Among 14 crystals that contain selenium, the question is which has a Fermi velocity of 10.770 ×10⁵ m/s, within 0.300 ×10⁵ m/s. To answer it, candidates are calculated in turn with PBE+D4 in CP2K. Values of the mean nearest-neighbour distance for all candidates, known from earlier calculations, are given here.

```
candidate    structure  mean nearest-neighbour distance (Å)
TeSe            P4/mmm                                2.993
CuSe       zinc blende                                2.363
GaSe         NiAs type                                2.745
AgSe       zinc blende                                2.554
AuSe         rock salt                                2.716
CaCuSeO           Pmmm                                2.295
CuSe          P4_2/mmc                                2.410
BiSe3              R3m                                2.935
AuSe              C2/m                                2.502
AuSe          wurtzite                                2.501
AuSe         NiAs type                                2.765
InCdTeSe        P4/mmm                                2.950
AuSe3           P4/mmm                                2.596
AgSe3           P4/mmm                                2.623
```

Within crystals that contain selenium, the Fermi velocity has mostly been higher where the mean nearest-neighbour distance is larger, according to earlier results. This rule, limited to crystals that contain selenium, steers the choice of candidates.

We begin with TeSe. Its Fermi velocity comes out as 14.751 ×10⁵ m/s.

Because this is too high, we try AuSe (rock salt), which has a smaller mean nearest-neighbour distance (2.716 Å), and obtain 10.925 ×10⁵ m/s.

This crystal is the one that was looked for, so the search ends here.